I wanted to find out which of 14 crystals of space group C2 had a minimum direct gap of 0.6 eV, within 0.1 eV. The candidates were calculated one at a time with PBEsol in GPAW. The crystal structures used here had been relaxed beforehand with PBE. The table below gives the mean atomic mass of every candidate, which was known before the search.

| candidate | mean atomic mass (u) |
|---|---|
| ScB3O6 | 17 |
| SiO2 | 20 |
| CdHg2Te3 | 149 |
| SiGe3O8 | 31 |
| ScInN2 | 47 |
| ScGaN2 | 36 |
| Ge2Se3S | 69 |
| Zn2GeP2Br2 | 61 |
| ScGaSi2O7 | 26 |
| CdHgS2 | 94 |
| Ti2GeO6 | 29 |
| ScAlN2 | 25 |
| Zn2GeP2I2 | 74 |
| Si2SnCO8 | 26 |

Among crystals of space group C2, a higher mean atomic mass had mostly come with a smaller minimum direct gap in earlier results, so this trend was followed when picking candidates.

The first candidate was ScGaN2, with a calculated minimum direct gap of 1.8 eV.

This was too high, so a crystal with a higher mean atomic mass was chosen next: Zn2GeP2Br2, whose mean atomic mass was 61 u. It gave 0.6 eV.

This identified the crystal that had been sought, so no more candidates were checked.